# Setting the thickness of a film with (010) faces to reach a chosen density of states near the Fermi level in Ta2VCN2 (Amm2)

The aim is to find the thickness of a film with (010) faces that gives Ta2VCN2 (Amm2) a density of states near the Fermi level of 0.81 states/eV per atom, to within 0.02 states/eV per atom. We run calculations with LDA in VASP 6.6.1 to find it. The runs are limited to 4.5, 8.9, 13.4 and 17.8 Å.

We start at 8.9 Å. The result is 0.75 states/eV per atom. The result is too low. One run is not enough to show the direction. So we also run at 13.4 Å, which gives 0.57 states/eV per atom. The last step moved away from the target. We try 4.5 Å instead, on the other side. This gives 0.82 states/eV per atom. This is within the tolerance of the target, so the search ends.

All the runs described above are listed here in order.

\begin{tabular}{lr}
\hline
thickness (Å) & DOS within 0.2 eV of the Fermi level (states/eV per atom) \\
\hline
8.9 & 0.75 \\
13.4 & 0.57 \\
4.5 & 0.82 \\
\hline
\end{tabular}